Our target is a volume per atom of 15.61 Å³ for CrNiSb (P-62m), with a tolerance of 0.01 Å³. The quantity to vary is the biaxial strain in the (0001) plane. Calculations are done with PBEsol in VASP. The allowed settings are -0.5, 0, +0.5 and +1 %, and no others.

We begin at 0 %. The result is 15.49 Å³.

The value so far is too low. We know that stretching a crystal usually gives it more volume. This tells us which side to search. The next setting is +1 %, and it gives 15.61 Å³. The tolerance is met. The search took two runs.